Which of 12 crystals of three elements has a formation energy of -0.7445 eV/atom, to within 0.1000 eV/atom? We calculate the formation energy one candidate at a time with SevenNet-l3i5+D3(BJ) in SevenNet. Here are the mean nearest-neighbour distances of the candidates, from calculations done before.

| candidate | structure | mean nearest-neighbour distance (Å) |
|---|---|---|
| ZnGeP2 | I-42d | 2.34 |
| Mg2SiO4 | P-3m1 | 1.78 |
| Zr3HfS8 | P-4m2 | 2.56 |
| Mg2B2O5 | P-1 | 1.51 |
| Ga2TeSe | P-3m1 | 2.51 |
| Si3SnO8 | P3m1 | 1.64 |
| MgGeN2 | Pna2_1 | 1.92 |
| GaInS2 | R3m | 2.43 |
| HfTiI8 | P2 | 2.71 |
| Rb2PtC2 | P-3m1 | 2.16 |
| ScTaCl8 | P2 | 2.34 |
| ScIn3O6 | R3 | 2.11 |

Earlier work on crystals of three elements shows that their formation energies mostly grow with their mean nearest-neighbour distances, so the mean nearest-neighbour distance of a candidate is a fair guide to its formation energy.

We start with Rb2PtC2, which gives -0.0619 eV/atom. The result is above the target. Next is MgGeN2, with a smaller mean nearest-neighbour distance of 1.92 Å, which gives -0.7341 eV/atom. So this is the crystal that matches the target of -0.7445 eV/atom, and the search ends.